Exercise: finding a target minimum direct gap among crystals that contain bismuth

We search 10 crystals that contain bismuth for a minimum direct gap of 2.01 eV, with a tolerance of 0.20 eV, calculating one candidate at a time with r2SCAN0 in VASP. Before these calculations, all structures were relaxed using PBE.

The mean atomic mass needs no calculation, as it is known for all candidates. It is shown in the table below.

\begin{tabular}{lr}
\hline
candidate & mean atomic mass (u) \\
\hline
ScInBi2O6 (R3) & 67 \\
KMgBi (P4/nmm) & 91 \\
AlGaBiSb (Pmm2) & 107 \\
LaScAlBiO6 (R3) & 52 \\
VBi2AsO8 (I-4) & 56 \\
AlGaBiP (Pmm2) & 84 \\
ScAlGaBiO6 (R3) & 45 \\
YScAlBiO6 (R3) & 47 \\
LuScAlBiO6 (R3) & 55 \\
CuBiS2 (I-42d) & 84 \\
\hline
\end{tabular}

Previous work on crystals that contain bismuth shows that a higher mean atomic mass mostly comes with a smaller minimum direct gap, which gives us a sensible order in which to try the candidates.

We start with YScAlBiO6. Its minimum direct gap is calculated to be 4.64 eV.

This is too high, so the next candidate should have a higher mean atomic mass: ScInBi2O6, with 67 u. It gives 5.44 eV.

Against expectation, the result for ScInBi2O6 is further from the target. This shows that the mean atomic mass alone does not determine the outcome. We continue the search. To bring the value down, we pick a crystal with a higher mean atomic mass: AlGaBiSb, at 107 u. This gives 0.20 eV.

From a straight line through the two most recent results, we need a mean atomic mass of about 93 u. KMgBi, with 91 u, is the closest of the remaining candidates and gives 1.87 eV.

As this falls within the tolerance, the search ends with this crystal, after four runs in total.